This section determines the thickness of a film with (001) faces at which the mean nearest-neighbour distance of AlCo (P2_13) reaches 2.3913 Å, within 0.0010 Å. The answer is obtained from SevenNet-l3i5 calculations in SevenNet. The available runs are restricted to the settings 4.6, 6.9, 9.2 and 11.5 Å.

A first calculation at 4.6 Å gives 2.3488 Å. Because the initial run was made at the extreme setting and its value was too low, the search could continue in one direction only. At 9.2 Å the value is 2.3946 Å. The target lies between the results at 4.6 Å and 9.2 Å, so the next run is at 6.9 Å, between the two. It gives 2.3914 Å. This meets the target within the tolerance, and the search is concluded.